I sought the biaxial strain in the (0001) plane at which the density of WMoSe4 (P-6m2) comes to 8.051 g/cm³ with a tolerance of 0.020 g/cm³, running r2SCAN+D3(BJ) calculations in VASP at several settings. The available data are limited to the settings -1, 0, +1 and +2 %.

I started the search at +1 %, where the value comes out as 7.911 g/cm³. It is known that stretching a crystal usually lowers its density. With the current value too low, this points me towards 0 %, where the result is 8.041 g/cm³. This meets the target of 8.051 g/cm³ within the tolerance, which concludes the search.